Among 8 crystals that contain selenium, we search for a band gap of 1.370 eV, with a tolerance of 0.060 eV. The band gap is calculated for one candidate after another, with vdW-DF3-opt1 in Quantum ESPRESSO. The structures used here come from an earlier relaxation with HSE06. Below is the known mean atomic mass for each candidate.

```
candidate	mean atomic mass (u)
Ag2HgSiTeSe3 (Cm)	101.12
MgSe (zinc blende)	51.64
MgCdSe2 (P-4m2)	73.66
CdSe (zinc blende)	95.69
AuIrSe2 (R-3m)	136.78
La2SeNF (C2/m)	77.96
Mg3CdSe4 (P-43m)	62.65
MgCd3Se4 (P-43m)	84.68
```

I used a trend from earlier results for crystals that contain selenium. In these, a higher mean atomic mass mostly comes with a smaller band gap.

1. We start with Ag2HgSiTeSe3. The result is 0.000 eV.
2. This is too low. So we pick a crystal with a lower mean atomic mass: Mg3CdSe4, with 62.65 u. It gives 1.914 eV.
3. We draw a straight line through the last two results. It meets the target at a mean atomic mass of about 73.58 u. The nearest remaining crystal is MgCdSe2 (73.66 u). Its result is 1.376 eV.

This result is within the tolerance, so the search is over. This is the crystal we wanted.